## Finding the strain along [110] under uniaxial stress at which GaP (zinc blende) reaches a target volume per atom

The target for GaP (zinc blende) is a volume per atom of 19.99 Å³, within 0.02 Å³. The setting to find is the strain along [110] under uniaxial stress, and r2SCAN calculations in VASP are used for it. The choice is limited to -2, -1, 0, +1 and +2 %. Settings in between can't be run.

We start at +2 % and get 20.44 Å³. We are too high at the moment. Since stretching a crystal usually gives it more volume, +1 % is the sensible next step. It comes out at 20.33 Å³.

Going by a straight line through the last two results, the target should be near -2.1 %. At -2 %, the nearest setting, we get 19.99 Å³. Close enough to the target of 19.99 Å³. The search ends after three runs.

Here are the runs from this text, listed in order.

| strain (%) | volume per atom (Å³) |
|---|---|
| 2 | 20.44 |
| 1 | 20.33 |
| -2 | 19.99 |